Finding the pressure at which YScO3 (R-3c) reaches a target volume per atom

We look for the pressure that brings the volume per atom of YScO3 (R-3c) to 12.094 Å³ (tolerance 0.020 Å³), using r2SCAN in VASP 6.6.1. Runs are possible only at 0, 1.5, 3, 4.5 and 6 GPa.

We start at 4.5 GPa and get 12.198 Å³.

Because pressure lowers the volume per atom, a value that is too high calls for a step toward 6 GPa. That run yields 12.098 Å³. The value falls within the tolerance. No further run is needed.